**Screening crystals that contain platinum for a target maximum atomic spin moment**

Search among 13 crystals that contain platinum for a maximum atomic spin moment of 3.00 μB, within 0.20 μB. Method: PBE+U in VASP, one candidate per run.

Earlier calculations give the following values of volume per atom for the candidates.

| candidate | volume per atom (Å³) |
|---|---|
| Ca7FePt2O12 (R32) | 12.87 |
| Ca2GdPt3As3 (I4_1md) | 21.83 |
| EuAl2NiPt8 (I4_1/amd) | 16.73 |
| GdPt4Ge12 (Im-3) | 19.53 |
| EuIn2Tl2Pt4 (P6_3/mmc) | 22.14 |
| MgVPtO4 (Imma) | 11.85 |
| MnAgPtF6 (Cc) | 14.62 |
| GdMg2Cd2Pt (P-62m) | 21.98 |
| Gd4PtPb (F-43m) | 28.96 |
| Eu3Pt7C2 (R-3m) | 17.45 |
| CoPt2IrO6 (Cmmm) | 11.49 |
| EuAlIn6Pt2 (I4/mmm) | 23.59 |
| Gd4MgPt (F-43m) | 28.91 |

Earlier results for crystals that contain platinum show that those with a larger volume per atom mostly have a larger maximum atomic spin moment. This guides the choice of candidates.

The first candidate is GdMg2Cd2Pt, with a maximum atomic spin moment of 6.97 μB. A candidate with a smaller volume per atom should bring the value down. The next one is MgVPtO4, whose volume per atom is 11.85 Å³, and it gives 1.94 μB. A straight line through the last two results puts the target at a volume per atom of about 13.98 Å³. Nearest among those left: MnAgPtF6 (14.62 Å³), giving 4.62 μB. From a straight line through the last two points, the target corresponds to a volume per atom of about 12.95 Å³. Ca7FePt2O12, at 12.87 Å³, comes nearest among those left and yields 3.73 μB. No remaining candidate has a volume per atom between 11.85 Å³ and 12.87 Å³, the range implied by the results so far and by the search rule. The search therefore ends without a match. Closest value: 3.73 μB, for Ca7FePt2O12.